Here the question is which of 13 crystals that contain arsenic reaches a volume per atom of 25.712 Å³, within 0.400 Å³. We answer it by calculating one candidate after another with PET-MAD-S 1.6 in UPET.

For every candidate, the mean atomic mass is available beforehand and appears in the table below.

```json
[
  {"candidate": "Ga5InAs2N4 (P3m1)", "mean atomic mass (u)": 55.78},
  {"candidate": "Zr2As3S12N (Pm)", "mean atomic mass (u)": 44.77},
  {"candidate": "In2BSb2As (Pm)", "mean atomic mass (u)": 93.15},
  {"candidate": "In2B2AsN3 (Cm)", "mean atomic mass (u)": 46.03},
  {"candidate": "AlIn3AsP3 (R3m)", "mean atomic mass (u)": 67.41},
  {"candidate": "La2Be3As4 (P-6m2)", "mean atomic mass (u)": 67.17},
  {"candidate": "Lu4As3P (Pm-3m)", "mean atomic mass (u)": 119.45},
  {"candidate": "GaAs (NiAs type)", "mean atomic mass (u)": 72.32},
  {"candidate": "AlGa2InAs4 (R3m)", "mean atomic mass (u)": 72.62},
  {"candidate": "Al6Sb3As2P (Cm)", "mean atomic mass (u)": 59.00},
  {"candidate": "Li7VAs4 (C2/c)", "mean atomic mass (u)": 33.27},
  {"candidate": "Ga2SbAs (P3m1)", "mean atomic mass (u)": 84.03},
  {"candidate": "In6AsP5 (Cm)", "mean atomic mass (u)": 76.56}
]
```

Earlier results for crystals that contain arsenic show that those with a higher mean atomic mass mostly have a larger volume per atom, and this guides the choice of the next candidate.

First in line is Li7VAs4, with a calculated volume per atom of 17.853 Å³. The result falls short of the target. We turn to a crystal with a higher mean atomic mass, GaAs with 72.32 u, and obtain 19.186 Å³. Since the value is too low, the search moves to In2BSb2As, whose mean atomic mass is higher at 93.15 u. Its result is 26.527 Å³. A straight line through the last two results puts the target at a mean atomic mass of about 90.84 u. Of the candidates left, Ga2SbAs comes nearest with 84.03 u, and it gives 25.855 Å³. This matches the target of 25.712 Å³, and the search stops after four runs.